The goal is an estimated Vickers hardness of 9.58 GPa, within 0.40 GPa. The candidates are 12 crystals of space group I-4m2. We calculate them one after the other with PET-MAD-S 1.6+D3(BJ), using UPET 0.3.1. The table below shows the bulk modulus for each candidate. These values come from earlier calculations.

| candidate | bulk modulus (GPa) |
|---|---|
| Ga8P5N3 | 111 |
| In3As2P | 60 |
| Ga3In2N5 | 170 |
| Ga3In2SbAs4 | 59 |
| Al3GaIn4Sb8 | 47 |
| In5SbAs4 | 55 |
| GaIn2As2N | 80 |
| Si4GeC5 | 206 |
| Al2BAsP2 | 97 |
| AlGa3In4Sb8 | 47 |
| Al5As3P2 | 74 |
| Ga3In2Sb5 | 47 |

Which candidate comes next? For crystals of space group I-4m2, earlier results help. A higher bulk modulus there mostly means a higher estimated Vickers hardness.

1. The first candidate is Al5As3P2. The calculation gives 6.50 GPa.
2. The result is too low. Next comes a crystal with a higher bulk modulus. We take Al2BAsP2 (97 GPa) and get 9.10 GPa.
3. A linear estimate from the last two results gives a bulk modulus of about 101 GPa. Among the crystals left, Ga8P5N3 is nearest, at 111 GPa. It gives 9.46 GPa.

So this crystal is the one we wanted. We stop.